Target band gap within crystals that contain barium: candidate search

The search covers 15 crystals that contain barium, with a target band gap of 3.4 eV and a tolerance of 0.2 eV. Calculations are made with HSE06 in the unnamed plane-wave code, one candidate at a time. For each candidate, the formation energy from previous calculations is shown in the table below.

```
candidate           formation energy (eV/atom)
BaYFe2O5 (P4/mmm)                        -2.47
Ba2ScAl3O8 (P3)                          -3.19
Ba3MoO6 (C2/m)                           -2.57
BaMgGa3 (I-4m2)                          -0.43
Ba2LiRuO6 (Fm-3m)                        -1.77
Ba3Ti2SnO9 (P-3m1)                       -2.90
BaZn2Ni (R3m)                            -0.18
Ba2ZrPdO6 (Fm-3m)                        -2.43
BaSrAgSbO6 (I-4)                         -1.67
BaMgIn3 (I-4m2)                          -0.44
BaCaAlRuO6 (F-43m)                       -2.33
BaMnF6 (Fm-3m)                           -3.12
Ba2TaBiO6 (C2/m)                         -2.58
BaSr3Sb2O (I4mm)                         -1.72
BaAgSeF (P4/nmm)                         -2.21
```

Earlier results for crystals that contain barium show that those with a higher formation energy mostly have a smaller band gap. This is used to guide the choice of candidates.

A band gap of 5.7 eV is obtained for BaMnF6, the first candidate. Too high. A higher formation energy is chosen next, that of Ba2LiRuO6 (-1.77 eV/atom), which yields 0.0 eV. From a straight line through the two latest results, a formation energy of about -2.58 eV/atom is expected. Of the remaining crystals, Ba2TaBiO6 (-2.58 eV/atom) is nearest, giving 3.5 eV. This crystal is therefore the one that was sought, and the search ends.